Determination of the thickness of a film with (110) faces that sets the minimum direct gap of CdSe (zinc blende)

Target: a minimum direct gap of 1.75 eV for CdSe (zinc blende), within 0.03 eV. Variable: thickness of a film with (110) faces. Method: r2SCAN+rVV10 in VASP. Structural relaxation was done in advance, with r2SCAN. The settings at which a run can be performed are 4.3, 6.5, 8.6 and 10.8 Å, and no intermediate values are available.

The first run, at 4.3 Å, gives 2.24 eV. The first run used the outermost setting and gave a value that is too high. Only settings on one side remain, so the next run uses 6.5 Å. It gives 1.83 eV. The previous step went the right way but fell short. At 8.6 Å, further along, the result is 1.74 eV. That lies within the tolerance, so no further run is needed. Total: three runs.

Below, the complete sequence of runs is given as a table, from first to last.

```json
[
  {"thickness (Å)": 4.3, "minimum direct gap (eV)": 2.24},
  {"thickness (Å)": 6.5, "minimum direct gap (eV)": 1.83},
  {"thickness (Å)": 8.6, "minimum direct gap (eV)": 1.74}
]
```